## Screening films that contain tellurium for a target band gap

Which of 8 films that contain tellurium has a band gap of 0.92 eV within 0.05 eV? The band gap is calculated with PBEsol+D3 in SIESTA 5.4.2, one candidate at a time. Values of mean nearest-neighbour distance for all candidates, taken from earlier calculations, are as follows.

```
candidate	crystal structure	film	mean nearest-neighbour distance (Å)
ZnHg2Te3(010)	Imm2	13.8 Å	2.693
HgTe(10-10)	wurtzite	16.0 Å	2.777
CdTe(110)	zinc blende	18.4 Å	2.774
ZnTe(10-10)	–	7 Å, Te at the surface	2.581
Hg5TeSe4(100)	I-4m2	8.8 Å	2.631
Zn2TeSe(10-10)	–	7 Å, Se at the surface	2.459
Zn3Te2Se(11-20)	P3m1	6.4 Å	2.522
HgCdTe2(100)	Pmn2_1	6.9 Å	2.768
```

For films that contain tellurium, earlier results indicate that the band gap is mostly smaller where the mean nearest-neighbour distance is larger. This guides the choice. For the first candidate, Zn2TeSe(10-10), the band gap is 2.15 eV. Being too high, the result calls for a larger mean nearest-neighbour distance. ZnHg2Te3(010), with 2.693 Å, gives 0.90 eV. The search therefore ends here, with this crystal as the one sought.